Crystals that contain platinum: search for a given density

The question was which of 13 crystals that contain platinum has a density of 9.12 g/cm³, within 0.40 g/cm³. We calculated the density for one candidate at a time with r2SCAN in VASP 6.6.1.

The candidates and their already known mean atomic masses were as follows.

```
candidate,structure,mean atomic mass (u)
HfNiPt2Si4,Pm,92.5
ZrNiPt2Ge4,Pm,103.8
PtIr5W6,Pmm2,188.3
GaPt,CsCl type,132.4
LiLu2Pt,Heusler,138.0
KPtF3,cubic perovskite,58.2
La2Cd3Pt3,Amm2,150.0
PtSi,Pmmn,111.6
Pd3PtSi4,R3,78.3
LiPt2Sn,Heusler,129.0
K2PtCl6,Fm-3m,54.0
Cu2AgPt,I4/mmm,107.5
PtSn,NiAs type,156.9
```

Earlier results for crystals that contain platinum showed that those with a higher mean atomic mass mostly have a higher density. This guided the choice of candidates. We started with GaPt, which gave 14.78 g/cm³. Since the result was too high, we chose Pd3PtSi4, with a lower mean atomic mass (78.3 u). Its result was 8.97 g/cm³. So this was the crystal in question, found after two runs.